Setting the density of TiTaMo4 (Amm2) by strain along [001] under uniaxial stress

Target: a density of 10.358 g/cm³ for TiTaMo4 (Amm2), tolerance 0.008 g/cm³. Variable: strain along [001] under uniaxial stress. Calculations: EAM in LAMMPS. Calculations can be carried out for 0, +0.8, +1.6 and +2.4 % only, and at no other setting.

The first run, at +0.8 %, gives 10.418 g/cm³. Stretching a crystal usually lowers its density. With the value too high, this points to +2.4 % as the next setting. Result: 10.344 g/cm³. With the target between the results at +0.8 % and +2.4 %, the intermediate setting +1.6 % is run next and gives 10.382 g/cm³. The results for the adjacent settings +1.6 % and +2.4 % enclose 10.358 g/cm³, yet each lies outside the tolerance. The closest result belongs to +2.4 % and amounts to 10.344 g/cm³. Joining the two results by a straight line gives an estimate of about +2.11 % for the target.